We search 11 films with (11-20) faces for one with a density of states near the Fermi level of 0.64 states/eV per atom within 0.02 states/eV per atom, calculating the density of states near the Fermi level with PBEsol in the unnamed code for one candidate at a time.

We collect the mean nearest-neighbour distance of the candidates, taken from earlier calculations, in the following table.

| candidate | crystal structure | film | mean nearest-neighbour distance (Å) |
|---|---|---|---|
| ZrTi2NbN4(11-20) | R3m | 4.6 Å | 2.077 |
| TiTaC(11-20) | P3m1 | 9.2 Å | 2.079 |
| In2AgAuO4(11-20) | P-6m2 | 6.6 Å | 2.050 |
| Si3C(11-20) | R3m | 13.2 Å | 1.996 |
| HfVN2(11-20) | P-6m2 | 5.3 Å | 1.994 |
| AuPt(11-20) | WC type | 8.3 Å | 2.662 |
| Ni2SbAs(11-20) | P-6m2 | 11.3 Å | 2.408 |
| Ta10Al2B3P5(11-20) | – | 8 Å, Al at the surface | 2.316 |
| TiTaAl2Ru4(11-20) | R-3m | 6.4 Å | 2.557 |
| Si2GeC(11-20) | R3m | 8.5 Å | 2.065 |
| InBiSbAs(11-20) | R3m | 8.2 Å | 2.770 |

For films with (11-20) faces, earlier results link a larger mean nearest-neighbour distance to a higher density of states near the Fermi level in most cases, which directs the search.

The search begins with Si2GeC(11-20), which yields 0.20 states/eV per atom.

To bring the value up, we select TiTaAl2Ru4(11-20), whose mean nearest-neighbour distance of 2.557 Å is larger, and obtain 0.66 states/eV per atom.

The result identifies this crystal as the one sought.